Adjusting the share of Mg replaced by Zn to set the mean nearest-neighbour distance of Mg2Si (antifluorite)

This search aims to find the share of Mg replaced by Zn at which Mg2Si (antifluorite) attains a mean nearest-neighbour distance of 2.65 Å, to within 0.01 Å, using HSE06 calculations in the unnamed code. Because the runs could be performed only at 0, 25, 50, 87.5 and 100 %, the search for the wanted value is restricted to these settings.

A first calculation at 100 % gives 2.56 Å. With the first run at a limit of the range and its value too low, the search could move in one direction only. It turned next to 87.5 %, and the result was 2.57 Å. Continuing in the same direction, a run at 50 % gives 2.64 Å, since the last step had not gone far enough. This meets the target of 2.65 Å within the tolerance, and the search stops.